This section determines which pressure brings the density of TiS2 (rutile) to 3.41 g/cm³ within 0.01 g/cm³, using PBEsol in the unnamed plane-wave code. Calculations are available only at 0, 2, 4 and 6 GPa.

A first calculation at 0 GPa yields 3.28 g/cm³.

So far the value is too low. It is known that pressure raises the density. The next run accordingly used 4 GPa and obtained 3.41 g/cm³. The value falls within the tolerance, which ends the search after two runs.